In this example, runs with SevenNet-l3i5 in SevenNet are made at different settings of share of Nb replaced by Ta until the lattice parameter a of Nb6HgSn (Pm-3) lies within 0.0005 Å of 5.3286 Å. For this question, the available settings are 0, 33.3, 50, 83.3 and 100 % only.

At 50 %, the starting point, the result is 5.3267 Å. With the value below the target and no trend yet known, the next run is at 33.3 %. It yields 5.3285 Å. This meets the target of 5.3286 Å within the tolerance. The search is complete.